**Search over strain along [010] under uniaxial stress for a target uniaxial stress of Si5GeN8 (Pm)**

The aim is to find the strain along [010] under uniaxial stress at which Si5GeN8 (Pm) has a uniaxial stress of 12.9 GPa, within 1.0 GPa. Each run is a PBE calculation in VASP 6.6.1. Runs are possible at -3, -1.5, +1.5 and +3 % only.

The search begins at −1.5 %, which gives −7.2 GPa. The result so far is too low, and more stretching needs more tensile stress. This points to +3 %. Result: 12.8 GPa. That meets the target of 12.9 GPa. Search complete.